Target: a volume per atom of 7.19 Å³ for BeO (P4_2/mnm), within 0.01 Å³. I vary the strain along [100] under uniaxial stress and calculate with MACE-MPA-0, using MACE 0.3.16. My choice is limited to -3, -2, -1 and 0 %.

At 0 % the result is 7.23 Å³.

So far the result is too high. I know that stretching a crystal usually gives it more volume. That points to -2 %, and there I got 7.16 Å³.

Drawing a straight line through the last two results, I expect the target at about -1.1 %. At -1 %, the nearest setting, the result is 7.19 Å³.

This result is within the tolerance, so no further runs are needed.